Which of 12 films with (001) faces that contain ruthenium has a density of states near the Fermi level of 1.536 states/eV per atom, to within 0.050 states/eV per atom? To answer this, the density of states near the Fermi level is calculated for individual candidates in turn, using PBEsol in the unnamed code.

The table below lists the mean nearest-neighbour distance of each candidate, as known from earlier calculations.

```
candidate           crystal structure                     film  mean nearest-neighbour distance (Å)
CoRuMoB4(001)                       –  12 Å, Ru at the surface                                 1.96
NiPd2RuGe2(001)                 P-4m2                    6.4 Å                                 2.53
RuO2(001)                      rutile                   10.8 Å                                 1.89
Ga4Ru3(001)                      C2/m                    9.6 Å                                 2.47
Ni4Pt3Ru2(001)                      –  12 Å, Ru at the surface                                 2.54
Co2IrRuSi4(001)                     –   9 Å, Ir at the surface                                 2.33
CoRh2Ru(001)                        –   8 Å, Ru at the surface                                 2.52
ThRu2B2(001)                     Fddd                    5.0 Å                                 2.15
Co2NiRuSi4(001)                     –   9 Å, Ni at the surface                                 2.30
FeCo4Ru(001)                        –   8 Å, Ru at the surface                                 2.40
Co6Ru(001)                       C2/m                    5.5 Å                                 2.39
CoNi2RuSi2Ge2(001)                  –   9 Å, Ru at the surface                                 2.35
```

The selection relies on a trend seen in earlier results for films with (001) faces that contain ruthenium: those with a larger mean nearest-neighbour distance mostly have a higher density of states near the Fermi level.

The initial candidate is Co2NiRuSi4(001), which gives 0.689 states/eV per atom. With the result too low, a candidate with a larger mean nearest-neighbour distance is selected, namely Ni4Pt3Ru2(001) at 2.54 Å. It yields 1.687 states/eV per atom. From a straight line through the previous two results, the target should lie at a mean nearest-neighbour distance of about 2.50 Å. The nearest remaining crystal, CoRh2Ru(001) at 2.52 Å, gives 1.534 states/eV per atom. The crystal sought has thus been found after three runs.